Finding a target density among crystals that contain iron

This search goes through 15 crystals that contain iron, calculating the density of each in turn with PBE in the unnamed plane-wave code, until one reaches 6.50 g/cm³ within 0.30 g/cm³. Known values of mean atomic mass for the candidates are as follows.

| candidate | structure | mean atomic mass (u) |
|---|---|---|
| Fe3Co2Ni | P-3m1 | 57 |
| Zn5FeO6 | Cm | 40 |
| Fe2Ni5 | Immm | 58 |
| Fe3Pt2 | C2/m | 112 |
| LaMnFeIr2As12 | P-1 | 90 |
| Ba2FeMoO6 | Fm-3m | 52 |
| MnFe5CoNi | P4/mmm | 56 |
| Fe2NiPdPt2 | P1 | 111 |
| MnFeCo6 | Fm-3m | 58 |
| FeCoSi4 | Imma | 38 |
| GaFeSbAsO6 | R3 | 42 |
| Mn2FeCo2Ni2Cu | P4mm | 58 |
| CaFe2S4 | I4_1/amd | 40 |
| Fe7Co4Pd3 | P4/mmm | 68 |
| Mn3Fe3O8 | R-3m | 33 |

Guiding the choice is a trend from earlier results for crystals that contain iron: those with a higher mean atomic mass mostly have a higher density.

1. Starting with Zn5FeO6 gives 5.34 g/cm³.
2. Since the result falls short of the target, Ba2FeMoO6 follows, with a higher mean atomic mass of 52 u, and yields 6.46 g/cm³.

The search ends here, after two runs: this crystal meets the target, 6.50 g/cm³.